The aim is to find the strain along [11-20] under uniaxial stress at which the uniaxial stress of Zr2SiGeO8 (P3) reaches 0.25 GPa, within 0.05 GPa. This is determined by calculations with CHGNet 0.3.0+D3(BJ) in the chgnet package. Runs can be performed at -1.5, -0.75, +0.75 and +1.5 %, and at no other setting.

The first run, at -0.75 %, gives -0.24 GPa. It is known that more stretching needs more tensile stress. As the value was too low, the search moved to +1.5 %, and the result was 0.54 GPa.

The linear estimate from the last two runs is about +0.66 %. The run is made at +0.75 %, the nearest available setting, and gives 0.23 GPa. This lies within the tolerance of the target value, and the search ends here.

The runs described above are given in the table below in chronological order.

| strain (%) | uniaxial stress (GPa) |
|---|---|
| -0.75 | -0.24 |
| 1.5 | 0.54 |
| 0.75 | 0.23 |